The question here is at which biaxial strain in the (0001) plane the mean nearest-neighbour distance of TiTaC2 (R3m) reaches 2.0544 Å, within 0.0008 Å. We answer it with PBE calculations in CP2K 2026.2. The available settings are limited to -2, -1, 0, +1 and +2 %.

Our first try is at 0 %, which gives 2.0562 Å. Our current value is too high, and stretching a crystal usually moves its atoms apart. The search therefore moves to -2 %, which gives 2.0451 Å.

Since the runs at -2 % and 0 % bracket the target, the next run is at -1 %, in between. The result is 2.0522 Å. Between the neighbouring settings -1 % and 0 %, the results bracket the target of 2.0544 Å, but neither lies within the tolerance. So no available setting works here. The nearest is 0 %, giving 2.0562 Å, and a straight line between the two results suggests the target would be met at about -0.5 %.